The question addressed here is what biaxial strain in the (001) plane gives AlGa2InO6 (Cm) a density of 5.464 g/cm³, to within 0.010 g/cm³. Each step is a calculation with SevenNet-l3i5, carried out in SevenNet. The available settings are limited to -1.6, -0.8, 0, +0.8 and +1.6 %.

At 0 %, the starting point, the result is 5.413 g/cm³. It is known that stretching a crystal usually lowers its density. As the value at this point was too low, -0.8 % was chosen next and returned 5.468 g/cm³. At -0.8 %, with 5.468 g/cm³, the target of 5.464 g/cm³ is met. The search took two runs. An interpolation between the calculated points places exactly 5.464 g/cm³ at about -0.742 %.